**Transverse speed of sound screening across crystals of four elements**

Target: transverse speed of sound equal to 2.677 km/s within 0.060 km/s, among 12 crystals of four elements. Method MACE-MPA-0, code MACE, one candidate per run. For guidance, the known mean atomic mass of every candidate is listed below.

| candidate | mean atomic mass (u) |
|---|---|
| BaCaHf2O6 (Fm-3m) | 63.04 |
| Mg2AlInO5 (P6_3/mmc) | 30.05 |
| Y2MnCo2Ni (Pmma) | 68.22 |
| Cr6Cu2CN (Fm-3m) | 46.51 |
| Sr3Hf2NbO9 (P4/mmm) | 57.12 |
| Cd4Te2SeS (Pm) | 101.98 |
| Ba2TaSnO6 (R-3m) | 67.03 |
| MgMoPb2O6 (Fm-3m) | 63.06 |
| ScAlBi2O6 (C2/m) | 58.59 |
| Hf2Ti2VN5 (I4/mmm) | 57.37 |
| Y2ScNbO7 (Cm) | 38.88 |
| K3TaNb2O9 (Cm) | 41.87 |

The choice is guided by earlier results for crystals of four elements, where a higher mean atomic mass mostly came with a lower transverse speed of sound.

First candidate: ScAlBi2O6, with a transverse speed of sound of 3.102 km/s.

Since the value is too high, a higher mean atomic mass is needed. Y2MnCo2Ni, with 68.22 u, gives 2.245 km/s.

From a straight-line estimate the target should lie at a mean atomic mass of about 63.37 u. Next is MgMoPb2O6 (63.06 u), giving 2.678 km/s.

MgMoPb2O6 meets the target with 2.678 km/s, after three runs.